The question is which of 15 crystals that contain gallium has a longitudinal speed of sound of 4.887 km/s, within 0.200 km/s. I calculated the longitudinal speed of sound for one candidate at a time, with PET-OMat-S in UPET. Here is the mean nearest-neighbour distance of each candidate, taken from earlier calculations.

| candidate | structure | mean nearest-neighbour distance (Å) |
|---|---|---|
| GaInSbN | R3m | 2.21 |
| Al4GaAsP4 | Cm | 2.39 |
| Al2GaInSb4 | Cm | 2.71 |
| Mn4Ga5Ni | P4/mmm | 2.60 |
| ScAl2GaN4 | Pm | 1.93 |
| GaAlSb2 | Pmn2_1 | 2.69 |
| YScAlGaN4 | Pm | 1.99 |
| Ga4In2AsN5 | Cm | 2.05 |
| Ga6AsN5 | Cm | 2.01 |
| MnGa4FeO8 | F-43m | 2.03 |
| AlGaBiSb | P3m1 | 2.73 |
| Ga2FeNi5N2 | I4/mmm | 2.04 |
| AlGa2BiP4 | Pm | 2.42 |
| GaAgHg2Se2S2 | Fmm2 | 2.47 |
| Sc4AlGa3N8 | P3m1 | 2.01 |

Earlier results for crystals that contain gallium show that those with a larger mean nearest-neighbour distance mostly have a lower longitudinal speed of sound. I used that to choose among the candidates. The search began with Al2GaInSb4. That gives 4.011 km/s. That is too low. So the next candidate has a smaller mean nearest-neighbour distance: Mn4Ga5Ni, at 2.60 Å. It gives 4.848 km/s. That settles it, after two runs in total.